Calculations with the unnamed plane-wave code, using PBEsol, are performed candidate by candidate in order to find which of 10 films that contain zirconium has a density of states near the Fermi level of 0.36 states/eV per atom, within 0.04 states/eV per atom.

Earlier calculations give the mean nearest-neighbour distance of each candidate, as listed in the table below.

```
candidate       crystal structure    film  mean nearest-neighbour distance (Å)
ZrTiSi4(110)                 F222   4.3 Å                                2.461
ZrHfSn(10-10)               P-62m   6.7 Å                                2.893
Zr4AgAu(110)               P4/mmm   4.6 Å                                2.828
ZrV2CN2(11-20)               P3m1   4.5 Å                                1.994
ZrTiNbN3(010)                Imm2   8.8 Å                                2.127
Zr2Ga(100)                 I4/mcm  13.2 Å                                2.742
ZrB2(10-11)                P6/mmm   6.5 Å                                1.993
ZrTiVN3(11-20)               P3m1   4.6 Å                                2.024
Zr2Rh(101)                 I4/mcm  10.5 Å                                2.672
ZrN(110)                rock salt   4.8 Å                                2.208
```

Earlier results for films that contain zirconium show that those with a larger mean nearest-neighbour distance mostly have a higher density of states near the Fermi level, and this guides the choice of candidate. We begin with Zr2Rh(101), which gives 1.26 states/eV per atom. As the result exceeds the target, the next candidate should have a smaller mean nearest-neighbour distance. ZrV2CN2(11-20), with 1.994 Å, yields 0.66 states/eV per atom. This is too high, so a crystal with a smaller mean nearest-neighbour distance is taken next: ZrB2(10-11), whose mean nearest-neighbour distance is 1.993 Å. It gives 0.33 states/eV per atom. This is the crystal that was sought, and the search ends after three runs.